**Adjustment of biaxial strain in the (110) plane to reach a set mean nearest-neighbour distance for CdSe (zinc blende)**

The question was at which biaxial strain in the (110) plane the mean nearest-neighbour distance of CdSe (zinc blende) would be 2.649 Å, with a tolerance of 0.001 Å. It was answered by runs with SCAN in GPAW 26.7.0. The runs were restricted to the following settings: 0, +0.8, +1.6 and +2.4 %.

The search began at 0 %, where the calculation gave 2.645 Å. +0.8 % was tried next and gave 2.650 Å. It had been chosen because the value was too low and because stretching a crystal usually moves its atoms apart. This lay within the tolerance, and no further settings were tried.